Calculations with r2SCAN in VASP are used to find the thickness of a film with (010) faces at which the ionisation energy of Ba3P4 (Fdd2) matches 2.79 eV, with a tolerance of 0.01 eV. Runs were possible at 4.6, 9.2, 13.8 and 18.3 Å only, and the discussion below is confined to these settings.

As a starting point, the calculation at 4.6 Å gives 2.75 eV. An extreme setting was chosen for the first run, and the result falls short of the target. Consequently the search is confined to one side of the range. The next run, at 9.2 Å, returns 2.79 eV. As this value is within the tolerance of the target, the search is concluded, having required two runs in total.